Which of the crystals that contain selenium reaches the target net spin moment per atom

Using WC in GPAW 26.7.0, we calculate the net spin moment per atom of 8 crystals that contain selenium one by one until one reaches 0.90 μB within 0.03 μB. The structures come from a prior relaxation with PBEsol.

The following table collects the density of states near the Fermi level of the candidates, taken from earlier calculations.

| candidate | DOS within 0.2 eV of the Fermi level (states/eV per atom) |
|---|---|
| VAuSeO (Pmm2) | 0.59 |
| VAgSeO (Pmm2) | 0.47 |
| CrSe (NiAs type) | 0.73 |
| V3Te2Se (P-6m2) | 0.88 |
| LiFeSe2 (I4_1/amd) | 0.96 |
| Fe3Se4 (C2/m) | 0.86 |
| V2SeO2 (I4_1md) | 0.80 |
| HfVSe4 (Cmmm) | 0.65 |

Earlier results for crystals that contain selenium show that those with a higher density of states near the Fermi level mostly have a larger net spin moment per atom. This guides the choice of candidates. For HfVSe4, the first candidate, we obtain a net spin moment per atom of 0.18 μB. Since the value lies below the target, we choose a higher density of states near the Fermi level and calculate V3Te2Se (0.88 states/eV per atom), which gives 0.88 μB. That matches the target of 0.90 μB, and the search stops after two runs.